Calculations with PBE in VASP are run on 10 crystals of space group P-43m in turn. The aim is a band gap of 0.382 eV. The tolerance is 0.050 eV.

For each candidate, the formation energy is already known from earlier calculations. The table shows these values.

```
candidate    formation energy (eV/atom)
GaIn3As4                          -0.25
Mg4Cu3AuSn4                       -0.25
Si7C                               0.17
Li4Zn3CdP4                        -0.54
AlIn3N4                           -0.23
Mg3ZnS4                           -1.26
Mg3Zn3P4                          -0.28
Zr3HfC4                           -0.32
Ga4Sb3P                           -0.18
GaIn3N4                           -0.01
```

For crystals of space group P-43m, earlier results show a trend. Where the formation energy is higher, the band gap is mostly smaller. The choice of candidates follows this trend.

Candidate one is Ga4Sb3P. It yields 0.000 eV.

The value is too low. Zr3HfC4 is calculated next, because its formation energy of -0.32 eV/atom is lower. The result is 0.415 eV.

The sought crystal has been found. No further candidates are checked.